Calculations with PET-OMat-S in UPET 0.3.1 are used to identify, among 8 crystals that contain niobium, a crystal with a volume per atom of 18.4 Å³, within 0.3 Å³. Candidates are taken one at a time.

The following table gives the known mean atomic mass of every candidate.

| candidate | structure | mean atomic mass (u) |
|---|---|---|
| NbRu | P4/mmm | 97.0 |
| Li16Nb2N8O | R-3 | 15.7 |
| HfNbAl6 | C2/m | 54.2 |
| NbMoAs2 | P-6m2 | 84.7 |
| Ta3Nb5 | Pmmm | 125.9 |
| NbCuRhRu | P4mm | 90.1 |
| NbAl2Ni9 | P4/mmm | 56.3 |
| Nb3Ru2N5 | R-3m | 55.1 |

In selecting candidates, use was made of the observation that crystals that contain niobium with a higher mean atomic mass mostly have a larger volume per atom, according to earlier results. The search begins with NbCuRhRu, which gives 14.6 Å³. To raise the result, a candidate with a higher mean atomic mass is selected: Ta3Nb5 (125.9 u), giving 18.3 Å³. As the result lies within the tolerance, the search ended with this crystal.